Using PBEsol in GPAW 26.7.0, we look for the pressure that brings the lattice parameter c of NbN (WC type) to 2.8377 Å, with a tolerance of 0.0010 Å. The available settings are limited to 0, 3, 6, 9 and 12 GPa.

The first run, at 0 GPa, gives 2.8510 Å.
Our current value is too high, and pressure usually shortens the lattice parameters. The search therefore moves to 3 GPa, which gives 2.8439 Å.
A linear estimate from the last two runs points to about 5.6 GPa. The nearest setting we can use is 6 GPa, and it gives 2.8371 Å.
The search is complete after three runs. The setting 6 GPa gives 2.8371 Å, which meets the target of 2.8377 Å.